At which biaxial strain in the (100) plane does the strain normal to the plane of PbS2 (I4/mcm) reach 0.606 %, within 0.100 %? Calculations with r2SCAN in GPAW answer this. Calculations can be done at -1, -0.5, +0.5 and +1 % and at no other setting.

At -1 %, the first run gives 1.193 %. It is known that a crystal that is stretched in a plane usually gets thinner across it. With the current value too high, the search continues at +0.5 %, which yields -0.597 %. A straight line through the two latest results crosses the target near -0.51 %. The closest available setting is -0.5 %, and it yields 0.591 %. With this value the target of 0.606 % is met, and no further run is needed.